Finding a crystal with a target electronic permittivity among crystals of space group Cmcm that contain oxygen

Which of 9 crystals of space group Cmcm that contain oxygen has an electronic permittivity of 4.63, within 0.04? We calculate the electronic permittivity one candidate at a time with PBEsol in the unnamed code.

Earlier calculations give the band gap of each candidate:

| candidate | band gap (eV) |
|---|---|
| ZrAl2O5 | 4.77 |
| BaZnSO | 2.14 |
| MgZr2O5 | 4.34 |
| MgSiO3 | 4.95 |
| MgGeO3 | 2.77 |
| SrTe2O6 | 1.95 |
| MgSnO3 | 1.99 |
| BaTe2O6 | 1.91 |
| BaMgSO | 2.41 |

For crystals of space group Cmcm that contain oxygen, earlier results link a larger band gap to a lower electronic permittivity in most cases. Candidates are picked with this in mind. The first result, for BaTe2O6, is 4.69. Too high. The next choice is MgSnO3, whose band gap of 1.99 eV is larger, and its result is 4.26. The result falls short of the target. We move to a smaller band gap and take SrTe2O6 (1.95 eV), which yields 4.64. That meets the target of 4.63 within the tolerance. The search ends here, after three runs.